### Finding a crystal with a given elastic constant C44 among crystals of four elements

The target is an elastic constant C44 of 17.6 GPa, with a tolerance of 2.0 GPa, and the candidates are 13 crystals of four elements. Their elastic constant C44 is calculated one by one with SevenNet-0 in SevenNet 0.13.0. Earlier calculations provide the volume per atom of each candidate, and the table below summarises them.

<table>
<tr><th>candidate</th><th>volume per atom (Å³)</th></tr>
<tr><td>MgZnCd2O4 (P-4m2)</td><td>14.56</td></tr>
<tr><td>Li2NbAsO6 (R3)</td><td>10.90</td></tr>
<tr><td>Co2Ni2RuSi10 (R-3m)</td><td>13.51</td></tr>
<tr><td>Zr2VCN2 (P-3m1)</td><td>11.44</td></tr>
<tr><td>Al5CuWMo (P4/mmm)</td><td>14.80</td></tr>
<tr><td>NaCoCuS2 (P3m1)</td><td>16.76</td></tr>
<tr><td>TiCo2RuSi4 (R-3m)</td><td>12.52</td></tr>
<tr><td>CaLi4CdGe2 (R-3m)</td><td>17.88</td></tr>
<tr><td>Al2In4Sb5P (P3m1)</td><td>32.44</td></tr>
<tr><td>ZrNbCrN3 (I4mm)</td><td>10.73</td></tr>
<tr><td>TiNbRuMo (F-43m)</td><td>15.86</td></tr>
<tr><td>TiTaCo9W (P4mm)</td><td>11.79</td></tr>
<tr><td>TaAl5CuMo (P4/mmm)</td><td>15.25</td></tr>
</table>

Earlier results for crystals of four elements indicate that a larger volume per atom mostly goes together with a lower elastic constant C44. The choice of candidates was based on this.

As a starting point, Al5CuWMo is calculated, giving an elastic constant C44 of 36.1 GPa. The value exceeds the target, and the search therefore moves to a larger volume per atom. For CaLi4CdGe2, with a volume per atom of 17.88 Å³, the result is 1.2 GPa. A straight line through the last two results puts the target at a volume per atom of about 16.43 Å³. Of the remaining candidates, NaCoCuS2 comes nearest, with 16.76 Å³, and it gives 18.6 GPa. At 18.6 GPa, NaCoCuS2 falls within the tolerance, and it is taken as the answer. In all, three runs were needed.